### Search of crystals that contain mercury by linear thermal expansion coefficient at 300 K

Goal: a linear thermal expansion coefficient at 300 K of 23.1 ×10⁻⁶/K, within 0.6 ×10⁻⁶/K. Candidates: 8 crystals that contain mercury. Method: r2SCAN in VASP, one candidate per run.

Each candidate has a known shear modulus from earlier calculations. See the table.

```
candidate   structure  shear modulus (GPa)
HgS            P3_221                11.23
MgHgO2           R-3m                28.36
HgTe           P3_221                 9.83
CaHgO2           R-3m                16.01
Cu2HgSiS4       I-42m                30.75
Cu2HgSiSe4      I-42m                25.47
Cu2HgSiTe4      I-42m                24.12
HgSe           P3_221                10.68
```

Earlier results for crystals that contain mercury show that a higher shear modulus mostly goes with a smaller linear thermal expansion coefficient at 300 K. We use this to choose.

1. Start with MgHgO2. The result is 10.5 ×10⁻⁶/K.
2. Below the target. The next candidate, CaHgO2, has a lower shear modulus of 16.01 GPa. It gives 8.3 ×10⁻⁶/K.
3. CaHgO2 went the wrong way, against the rule of thumb. The shear modulus alone does not decide the result. We continue. Since the result falls short of the target, HgTe is chosen next for its lower shear modulus of 9.83 GPa. Its value is 29.3 ×10⁻⁶/K.
4. A straight line through the last two results puts the target at a shear modulus of about 11.65 GPa. Of those left, HgS comes nearest, with 11.23 GPa. It gives 23.0 ×10⁻⁶/K.

This is the crystal we were looking for.